We want to find, among 10 crystals that contain oxygen, a crystal whose density is 6.3 g/cm³, allowing 0.1 g/cm³. The density is calculated for one candidate after another with PET-OMat-S in UPET.

The table below lists the known mean atomic mass of each candidate.

| candidate | mean atomic mass (u) |
|---|---|
| TiIn3O6 (R3) | 48.83 |
| Mg2CdHg3O6 (P3m1) | 71.57 |
| Sr2CuO3 (Immm) | 47.80 |
| MgZn2O3 (Cmc2_1) | 33.84 |
| Zr4In2BO (P-3m1) | 77.67 |
| TiO (C2/m) | 31.93 |
| Ca2SnPbO6 (I4/m) | 50.21 |
| BaZrAl2O6 (P2_1/c) | 37.85 |
| LiMnFeO4 (Imma) | 25.96 |
| KSbN2O8 (R-3) | 26.41 |

Earlier results for crystals that contain oxygen show that those with a higher mean atomic mass mostly have a higher density, and this guides the choice.

The search begins with BaZrAl2O6, whose density turns out to be 4.5 g/cm³. Too low. The next candidate, TiIn3O6, has a higher mean atomic mass of 48.83 u and gives 6.3 g/cm³. This crystal satisfies the requirement, and we can stop after two runs.